The search looks among 15 films with (110) faces that contain oxygen for one with a minimum direct gap of 1.1 eV, within 0.2 eV. Each candidate is calculated in turn with PBEsol in Quantum ESPRESSO 7.5.

For each candidate, the mean nearest-neighbour distance was calculated earlier. These values appear below.

| candidate | crystal structure | film | mean nearest-neighbour distance (Å) |
|---|---|---|---|
| ZrO2(110) | I4_1/amd | 5.7 Å | 1.9607 |
| NbCoO4(110) | C2/m | 7.2 Å | 1.8432 |
| Y2Si2O7(110) | C2/m | 10.7 Å | 1.7379 |
| V2Zn2O7(110) | C2/m | 15.1 Å | 1.7663 |
| ZrTiO4(110) | C2/m | 7.3 Å | 1.8884 |
| ScAsO4(110) | I4_1/amd | 7.1 Å | 1.7869 |
| ZrSiO4(110) | F-43m | 8.8 Å | 1.6721 |
| Al2O3(110) | C2/m | 8.5 Å | 1.7668 |
| CdO(110) | zinc blende | 10.8 Å | 2.1463 |
| LaTaN2O(110) | Fmmm | 8.4 Å | 2.0613 |
| BeO(110) | P4_2/mnm | 14.7 Å | 1.5945 |
| Mg2ZnCdO4(110) | P4mm | 8.8 Å | 2.0968 |
| Li2SiO3(110) | Cmc2_1 | 9.3 Å | 1.7000 |
| KTi2AlO6(110) | Amm2 | 4.3 Å | 1.8346 |
| TiTaO4(110) | I4_1md | 9.5 Å | 1.8996 |

Among films with (110) faces that contain oxygen, a larger mean nearest-neighbour distance mostly goes with a smaller minimum direct gap, according to earlier results. The search made use of this. The search begins with KTi2AlO6(110), which gives 3.3 eV. This is too high. A crystal with a larger mean nearest-neighbour distance is next. This is LaTaN2O(110), with a mean nearest-neighbour distance of 2.0613 Å. It gives 1.1 eV. This crystal is therefore the one sought.